One at a time, candidates from 14 crystals that contain niobium are calculated with LDA in SIESTA 5.4.2 until one shows a mean nearest-neighbour distance of 2.69 Å, within 0.03 Å.

The mean atomic mass of each candidate is already known and is listed below.

| candidate | mean atomic mass (u) |
|---|---|
| Ti4NbC2N3 (R3m) | 35.04 |
| TaNbW2S8 (Pmm2) | 74.83 |
| NbPBr (P-6m2) | 67.93 |
| Nb3Sn (Pm-3n) | 99.36 |
| HfTa2NbC4 (R3m) | 85.17 |
| NbAl5 (P-3m1) | 37.97 |
| Ba2NbSnO6 (P4/mmm) | 58.23 |
| TiNbSiC (R3m) | 45.22 |
| Sr2NbAlO6 (Fm-3m) | 39.11 |
| NbSbP2I2 (P-6m2) | 88.40 |
| NbW6 (C2/m) | 170.85 |
| NbW (Amm2) | 138.37 |
| TaNbSe5 (I4mm) | 95.53 |
| Nb2C (CdI2 type) | 65.94 |

Earlier results for crystals that contain niobium show that those with a higher mean atomic mass mostly have a larger mean nearest-neighbour distance. This relation guides the choice among the candidates.

First, Ba2NbSnO6 is calculated. Its mean nearest-neighbour distance comes out as 2.20 Å. This is too low, so a crystal with a higher mean atomic mass comes next: NbW, with a mean atomic mass of 138.37 u. It gives 2.73 Å. The value exceeds the target, so the search moves to a lower mean atomic mass, taking Nb3Sn (99.36 u). Its result is 2.70 Å. With this result the search is complete after three runs, and this crystal is the one sought.